We search for the pressure that brings the density of Ca3TaBiO7 (I4mm) to 5.472 g/cm³ within 0.010 g/cm³, using vdW-DF-C09 in SIESTA. Runs are available at 0, 0.5, 1 and 2 GPa and at no other setting.

The first run, at 0 GPa, gives 5.399 g/cm³. The value so far is too low. Since pressure raises the density, the search moves to 1 GPa, which gives 5.534 g/cm³. The last two runs define a straight line that hits the target at about 0.54 GPa. We calculate at the nearest available setting, 0.5 GPa, which gives 5.471 g/cm³. With this the search reaches 5.472 g/cm³ within the tolerance and stops.